Question: at which pressure does the lattice parameter c of SnC (P6_3mc) come to 11.26 Å, within 0.02 Å? I answer it with PBEsol calculations in the unnamed code. My choice is limited to 0, 4, 8, 12 and 16 GPa.

Starting point 0 GPa. Result: 11.63 Å. Current result: too high. Because pressure usually shortens the lattice parameters, the next setting is 8 GPa. It gives 11.43 Å.

A straight line through the last two runs reaches the target at about 14.8 GPa. The nearest setting available is 16 GPa, which gives 11.27 Å. That is within the tolerance, so I stop here.